The question for GePb (zinc blende) is at which strain along [111] under uniaxial stress its transverse strain reaches −0.157 %, within 0.030 %. We answer it with PBEsol calculations in VASP. It is worth keeping in mind that the runs are limited to a fixed set of settings, namely -1.6, -0.8, +0.8 and +1.6 %.

Our first run is at −1.6 %. It gives 0.362 %. As a crystal that is stretched in one direction usually shrinks across it, and the present value is too high, the search moves towards −0.8 %. With this setting we obtain 0.172 %. A linear estimate based on the last two runs places the target at roughly +0.59 %. At +0.8 %, the closest setting we can use, the result is −0.164 %. The result therefore meets the target of −0.157 % within the tolerance, and we end the search.